### Setting strain along [100] under uniaxial stress to reach a chosen transverse strain in TaNb2N3 (Amm2)

This brief records a search for the strain along [100] under uniaxial stress that brings the transverse strain of TaNb2N3 (Amm2) to −0.39 %, to within 0.04 %, using PBE as implemented in VASP 6.6.1. Calculations are available only at the following settings: -2, -1, +1 and +2 %.

Starting at −2 %, the value obtained is 0.43 %. At this stage the result is too high. It is known that a crystal that is stretched in one direction usually shrinks across it. The search therefore moves to +1 %, where the value is −0.20 %. The straight line through the previous two results meets the target at about +1.9 %. Taking the nearest available setting, +2 %, the value obtained is −0.40 %. The value is sufficiently close to the target of −0.39 %, and the search is complete after three runs.